The task was to find the pressure at which the change in volume per atom of TiTaW2N4 (P3m1) reached -0.6 %, within 0.1 %. This was determined with PET-OMAD-S calculations in UPET. Runs were possible only at 1.5, 3, 4.5 and 6 GPa.

Run one was done at 6 GPa and gave -2.2 %. The initial setting was at one end of the range, and the result was too low. All remaining candidates lay on one side of it. The next run used 3 GPa and gave -1.1 %. By linear estimate from the two latest runs, the target lay near 1.6 GPa. The next run used 1.5 GPa and gave -0.6 %. The result met the target of -0.6 % within the tolerance, so no further runs were made.